Calculations with r2SCAN in VASP 6.6.1 were run on 9 crystals of two elements, one at a time, to find one whose minimum optical phonon frequency reached 35.3 cm⁻¹ within 8.0 cm⁻¹.

For each candidate the volume per atom had been calculated before. The table gives these values.

| candidate | volume per atom (Å³) |
|---|---|
| SiC7 (P-43m) | 6.85 |
| ZrO2 (fluorite) | 10.99 |
| InF3 (R-3c) | 14.60 |
| KN3 (R-3m) | 20.26 |
| ScPd3 (Cu3Au type) | 15.77 |
| Nb3Si (Cu3Au type) | 16.97 |
| Ni3Ge (Cu3Au type) | 11.06 |
| CaIn2 (cubic Laves) | 26.98 |
| CdO (P4_2/mnm) | 17.21 |

For crystals of two elements, earlier results showed volume per atom and minimum optical phonon frequency moving in opposite directions: where the volume per atom was larger, the minimum optical phonon frequency was mostly lower. The candidates were chosen accordingly. The first crystal calculated was KN3, with a result of 124.7 cm⁻¹. Too high, so a crystal with a larger volume per atom was taken next: CaIn2 (volume per atom 26.98 Å³). It gave 39.7 cm⁻¹. Its result lay within the tolerance, so this was the crystal looked for. The search ended after two runs.